For Sr2NCl (R-3m), we look for the biaxial strain in the (0001) plane that brings the volume per atom to 22.050 Å³, within 0.080 Å³. Each setting is calculated with PBE, using VASP. The calculations are limited to -4.5, -3, -1.5 and 0 %, and no other settings are possible.

Run 1 is at 0 %. It gives 23.568 Å³. So far the result is too high. From physics we know that stretching a crystal usually gives it more volume. Following that, the next run is at -1.5 %, which gives 23.064 Å³. A linear estimate through the two latest runs points to about -4.5 %. Taking the nearest setting, -4.5 %, we obtain 22.055 Å³. The result falls within the tolerance. No further runs are needed.

The table below lists all runs described above, in the order in which they were made.

\begin{tabular}{lr}
\hline
strain (\%) & volume per atom (Å³) \\
\hline
0 & 23.568 \\
-1.5 & 23.064 \\
-4.5 & 22.055 \\
\hline
\end{tabular}